We want to find the pressure at which the minimum direct gap of ZnSnO2 (P4mm) reaches 1.28 eV, within 0.05 eV. To answer this, we run vdW-DF-cx calculations in SIESTA 5.4.2. We are restricted here to a fixed set of settings, namely 0, 1.5, 3 and 6 GPa.

The first run, at 0 GPa, gives 1.72 eV.

Too high at the first, end-of-range setting. That leaves settings on one side only. The next, 3 GPa, gives 1.37 eV.

We moved in the right direction but did not go far enough. The next run is at 6 GPa, further on, and gives 1.12 eV.

Since the neighbouring settings 3 GPa and 6 GPa give results on either side of the target of 1.28 eV, and both fall outside the tolerance, the search cannot succeed with the settings available. The nearer result belongs to 3 GPa, at 1.37 eV. Linear interpolation between the two suggests a setting of about 4.1 GPa.